**Which of the crystals with the cubic Laves structure has the wanted Young's modulus**

One candidate at a time, PET-MAD-S 1.6 calculations in UPET give the Young's modulus of 11 crystals with the cubic Laves structure until one reaches 187.8 GPa, within 7.0 GPa.

Known from earlier calculations, the mean nearest-neighbour distance values of the candidates are as follows.

```json
[
  {"candidate": "Ru2W", "mean nearest-neighbour distance (Å)": 2.64},
  {"candidate": "NbRu2", "mean nearest-neighbour distance (Å)": 2.68},
  {"candidate": "ZrV2", "mean nearest-neighbour distance (Å)": 2.76},
  {"candidate": "CaPd2", "mean nearest-neighbour distance (Å)": 2.88},
  {"candidate": "Au2Bi", "mean nearest-neighbour distance (Å)": 3.01},
  {"candidate": "SrPd2", "mean nearest-neighbour distance (Å)": 2.94},
  {"candidate": "NbZn2", "mean nearest-neighbour distance (Å)": 2.65},
  {"candidate": "LaPt2", "mean nearest-neighbour distance (Å)": 2.93},
  {"candidate": "MgAg2", "mean nearest-neighbour distance (Å)": 2.90},
  {"candidate": "Au2Pb", "mean nearest-neighbour distance (Å)": 3.01},
  {"candidate": "YPt2", "mean nearest-neighbour distance (Å)": 2.86}
]
```

The choice rests on earlier results for crystals with the cubic Laves structure. There, the Young's modulus is mostly lower where the mean nearest-neighbour distance is larger.

The first candidate is Ru2W. Its Young's modulus comes out as 315.0 GPa.

To bring the value down, the next candidate has a larger mean nearest-neighbour distance: YPt2 (2.86 Å). It returns 184.2 GPa.

At 184.2 GPa, YPt2 is close enough to 187.8 GPa. This took two runs in all.